Goal: among 15 crystals of four elements, one with a minimum direct gap of 3.33 eV, within 0.20 eV. Candidates run one by one with r2SCAN in GPAW 26.7.0. Mean atomic mass is known for all candidates and listed here:

```
candidate    structure  mean atomic mass (u)
Zn3Pb3Te5Se       P3m1                 127.9
Mg2TiSiO6           Cm                  22.1
BaSrZr2O6         Cmcm                  50.3
ZnSn2Pb3S6        P4mm                  93.1
CsYHgSe3          Cmcm                 109.9
CdCu2SiTe4       I-42m                  97.2
Tl2AgBiCl6       Fm-3m                  93.8
ScAl2InS6           Cm                  40.6
Cd6Te3Se2S        P3m1                 103.9
TiSiGe2O8         Cmmm                  29.1
Mg2HgC3N6         C2/m                  30.8
YAl2BiO6         P-3m1                  44.8
CaMgC2O6           R-3                  18.4
Zr2Sn2SeS7          Cm                  60.3
ZrSnSe2S2           Cm                  72.0
```

Among crystals of four elements, a higher mean atomic mass has mostly gone with a smaller minimum direct gap in earlier results. The choice follows this. The first candidate, Zr2Sn2SeS7, gives 0.61 eV. The result is too low, so CaMgC2O6 follows, its mean atomic mass lower at 18.4 u. Result 6.20 eV. Linear estimate from the last two results: mean atomic mass about 39.9 u. Closest remaining is ScAl2InS6, at 40.6 u, giving 1.91 eV. The last two results, joined by a straight line, reach the target at a mean atomic mass of approximately 33.3 u. The next candidate is therefore Mg2HgC3N6 (30.8 u), giving 2.24 eV. That is too low, so the next candidate has a lower mean atomic mass: Mg2TiSiO6, with 22.1 u. It gives 4.23 eV. By a straight line through the last two points, the target lies near 26.0 u in mean atomic mass. TiSiGe2O8 (29.1 u) is nearest and gives 2.27 eV. The search stops here. Judging by the results so far and the rule that guided the search, the wanted crystal has a mean atomic mass between 22.1 u and 29.1 u. None of the candidates not yet tried is in that range. The closest so far is Mg2TiSiO6, with 4.23 eV.